At which share of Te replaced by S does the maximum atomic spin moment of CrSiTe3 (single layer) come to 3.433 μB, within 0.008 μB? We answer this with calculations using HSE06 in VASP. We take the crystal structures as relaxed with PBE and do not relax them again. The setup permits runs at 0, 16.7, 66.7, 83.3 and 100 %. No intermediate or further settings enter the calculation.

The first run, at 16.7 %, gives 3.410 μB. This is too low, and one run does not show which way to go, so we make a second run at 83.3 %. It gives 3.183 μB.

The last step goes the wrong way, so we move to 0 %, on the other side. It gives 3.451 μB. The search ends without a match. Settings 0 % and 16.7 % sit next to each other and their results enclose 3.433 μB, yet both miss the tolerance. The nearer one is 0 % at 3.451 μB. Interpolating linearly between them gives roughly 7 %.